The aim here is to find the share of Zn replaced by Cd that gives Mg3Zn5S8 (Pm) a volume per atom of 20.19 Å³, within 0.10 Å³. All runs use PET-OMAD-S+D3(BJ), in UPET 0.3.1. Values can be obtained at 0, 20, 60, 80 and 100 %, but not in between.

The first run, at 0 %, gives 19.85 Å³. The opening run used the extreme setting at one end. Its result was too low. So the search moves inward to 20 %. This gives 20.49 Å³. The search ends without a match. 0 % and 20 % are adjacent settings, and their results bracket 20.19 Å³. Neither is close enough. 20 % comes closest, at 20.49 Å³. Between the two, a straight line crosses 20.19 Å³ at about 11 %.